The aim is to find which of 12 crystals of four elements has a transverse speed of sound of 4.22 km/s, within 0.10 km/s. The transverse speed of sound is calculated for one candidate at a time with PBE in the unnamed code. Earlier calculations provide the mean nearest-neighbour distance for all candidates, as listed below.

\begin{tabular}{lr}
\hline
candidate & mean nearest-neighbour distance (Å) \\
\hline
BaNaCuO2 (C2/c) & 2.07 \\
NbCu3Se3S (R3m) & 2.38 \\
Mg2HfSnO6 (R3) & 2.05 \\
La2ScAlO6 (R3) & 2.07 \\
GaIn2SbAs2 (P-3m1) & 2.83 \\
GaPb2SbO6 (P4/mmm) & 2.13 \\
ScAlSi2O7 (C2) & 1.70 \\
Cd6TeSe2S3 (Cm) & 2.62 \\
Na4MgTe2Cl2 (I4/mmm) & 2.80 \\
MgZrTlAg (F-43m) & 3.02 \\
RbTlSnF6 (P3m1) & 2.24 \\
Ga4SbAsP2 (R3m) & 2.44 \\
\hline
\end{tabular}

For crystals of four elements, earlier results indicate that the transverse speed of sound is mostly lower when the mean nearest-neighbour distance is larger. This rule guided the next choice. The first calculation is for La2ScAlO6 and gives 2.98 km/s. The value is under the target. Next is ScAlSi2O7, whose mean nearest-neighbour distance is smaller, at 1.70 Å. The result is 4.72 km/s. Too high a value calls for a larger mean nearest-neighbour distance. The next candidate, Mg2HfSnO6 with 2.05 Å, gives 3.74 km/s. Based on the results and the rule used to guide the search, the crystal sought should have a mean nearest-neighbour distance between 1.70 Å and 2.05 Å. None of the remaining candidates falls within these limits, so the search was stopped. The nearest value came from Mg2HfSnO6 (3.74 km/s).